### A search over biaxial strain in the (001) plane for a target minimum optical phonon frequency of TaW (Cmmm)

This section searches for the biaxial strain in the (001) plane that brings the minimum optical phonon frequency of TaW (Cmmm) to 134.5 cm⁻¹, within 0.6 cm⁻¹. All runs use PET-OMat-S in UPET. The calculations are possible at -1.2, 0, +1.2 and +2.4 % and at no other setting.

We begin with a run at 0 %, which gives 130.3 cm⁻¹. This is too low, and one run does not show which way to move, so we make a second run at +2.4 %. It gives 136.5 cm⁻¹. Drawing a straight line through the last two results, we place the target at about +1.6 %. At +1.2 %, the nearest setting we can use, the result is 134.1 cm⁻¹. This lies within the tolerance of the target, so the search ends after three runs.